This entry finds the biaxial strain in the (0001) plane at which the strain normal to the plane of Co8RhIr (P3m1) reaches 0.4 %, within 0.1 %. Calculations with PBE in VASP supply each value. Runs are possible at -1.5, -0.75, +0.75 and +1.5 % only.

The search begins at +0.75 %, which yields -0.4 %. The current value is too low. It is known that a crystal that is stretched in a plane usually gets thinner across it. This points the search to -0.75 %, and the run there gives 0.4 %. With this result inside the tolerance, the search concludes after two runs.